This section searches for the biaxial strain in the (010) plane at which CoNi3Si8 (C2/m) has a density of 4.76 g/cm³, within 0.01 g/cm³. The runs use MACE-MPA-0 in MACE 0.3.16. At present, the runs are limited to -0.75, 0, +0.75 and +1.5 %.

Starting at 0 % gives a value of 4.79 g/cm³. The value so far is too high. Since stretching a crystal usually lowers its density, the next run uses +1.5 %, which gives 4.72 g/cm³. Following a straight line through the last two points, the target should be reached near +0.64 %. At +0.75 %, the closest available setting, the result is 4.76 g/cm³. With the target of 4.76 g/cm³ met within the tolerance, the search ends.

In the order in which they were made, the runs described above are as follows.

```
strain (%)  density (g/cm³)
0                      4.79
1.5                    4.72
0.75                   4.76
```